Calculations with PBEsol in GPAW are used to find the pressure that brings the Drude plasma energy of YCu (CsCl type) to 5.31 eV within 0.01 eV. Only the following settings can be evaluated: 0, 1, 2, 3 and 4 GPa.

A first calculation at 0 GPa yields 5.23 eV.

The first run used the setting at one end of the available range, and its result was too low. Only settings on one side therefore remain, and the next run uses 2 GPa. It gives 5.31 eV. This is within the tolerance of the target, and the search ends.